### A crystal with a target effective electron mass among crystals that contain germanium

Among 9 crystals that contain germanium, the aim is one with an effective electron mass of 0.28 mₑ, within 0.01 mₑ. Candidates are calculated one after another with LDA (VWN) in FLEUR MaX-R8.1. Before these calculations, the structures were relaxed with rVV10, a different method. The band gap for each candidate, from earlier calculations:

| candidate | structure | band gap (eV) |
|---|---|---|
| Sc2Ge2Se3S2 | P-3m1 | 0.77 |
| GeSnS2 | Pmn2_1 | 0.81 |
| Sc2Ge2S5 | P-3m1 | 0.95 |
| Sc2Ge2Se2S3 | P3m1 | 0.87 |
| Sc2Ge2SeS4 | P3m1 | 0.87 |
| Sc2GeTe4 | R-3m | 0.68 |
| InGeSb3S7 | P3m1 | 0.48 |
| GeBiSb3S7 | P3m1 | 0.36 |
| Sc2Ge2Se5 | P-3m1 | 0.76 |

For crystals that contain germanium, earlier results show a larger effective electron mass mostly in those with a larger band gap. The search follows this. For Sc2Ge2Se5, the first candidate, the result is 0.22 mₑ. That is too low, so the next candidate has a larger band gap: GeSnS2, at 0.81 eV. It gives 0.35 mₑ. A linear estimate through the last two results puts the band gap at about 0.78 eV. The nearest remaining crystal, Sc2Ge2Se3S2 at 0.77 eV, gives 0.28 mₑ. This crystal is the one being sought, so the search ends after three runs.